## Finding a crystal with a chosen formation energy among crystals of four elements

We want a crystal with a formation energy of -2.71 eV/atom, give or take 0.09 eV/atom, from a set of 12 crystals of four elements. Each candidate gets its own PBE calculation in VASP.

We have the mean nearest-neighbour distance for all candidates from earlier calculations. They are listed here.

| candidate | structure | mean nearest-neighbour distance (Å) |
|---|---|---|
| HfTiGe2O6 | P4/mmm | 2.11 |
| ScGeSbS4 | Cmme | 2.65 |
| ScAlAg2O4 | P-3m1 | 2.06 |
| Cs2TlBiBr6 | Fm-3m | 3.19 |
| Ge2SnTeSe2 | P3m1 | 2.80 |
| LaZrNO2 | Pmma | 2.16 |
| YSc2AlN4 | P4mm | 2.14 |
| NbWMo2Si8 | I-4m2 | 2.64 |
| SmYCuO4 | I4mm | 2.13 |
| Ba2TaRuO6 | Fm-3m | 2.19 |
| ZnCd3Te2Se2 | Cmm2 | 2.64 |
| Zr2TiSnO8 | I-4m2 | 1.92 |

In earlier results for crystals of four elements, the formation energy was mostly higher where the mean nearest-neighbour distance was larger. This helps decide which candidate to try.

1. The search opens with Ba2TaRuO6, whose formation energy is -2.49 eV/atom.
2. The result is too high. We move to HfTiGe2O6, whose mean nearest-neighbour distance is smaller at 2.11 Å, and get -2.08 eV/atom.
3. Against the rule of thumb, HfTiGe2O6 ends up further from the target. The mean nearest-neighbour distance is not the only thing that matters here. Since the result is too high, we turn to Zr2TiSnO8, which has a smaller mean nearest-neighbour distance (1.92 Å). It gives -2.74 eV/atom.

This is the one. No further candidates are needed.